## Finding a match for a given minimum direct gap in crystals that contain selenium

Search among 10 crystals that contain selenium for a minimum direct gap of 0.52 eV, tolerance 0.09 eV. Method: AM05 in Quantum ESPRESSO, one candidate per run. The crystal structures were relaxed beforehand with PBEsol. For every candidate, the mean atomic mass is known in advance. It is given below.

```
candidate           mean atomic mass (u)
Zn2CdSeS2 (I-4m2)                     64
NaInSe2 (R-3m)                        74
CaZnCdSe3 (P3m1)                      76
Mg5Se4S (R3m)                         47
SnPb4Te4Se (R3m)                     154
Zn6TeSe4S (P3m1)                      72
Cd5Se2S3 (R3m)                        82
NaYSe2 (R-3m)                         67
Mg2Zn3CdSe6 (P3m1)                    69
Cd4SeS3 (P3m1)                        78
```

In earlier results for crystals that contain selenium, mean atomic mass and minimum direct gap mostly move in opposite directions. A higher mean atomic mass points to a smaller minimum direct gap. The next candidate is picked on that basis.

Start: Zn2CdSeS2, with a minimum direct gap of 1.29 eV. Too high. We choose Cd5Se2S3, with a higher mean atomic mass of 82 u. It gives 0.67 eV. Too high. Next is a crystal with a higher mean atomic mass: SnPb4Te4Se, at 154 u. It gives 0.41 eV. Search closed. Based on the results so far and the search rule, the target crystal should have a mean atomic mass between 82 u and 154 u. No untried candidate falls in that range. The closest result was that of SnPb4Te4Se, at 0.41 eV.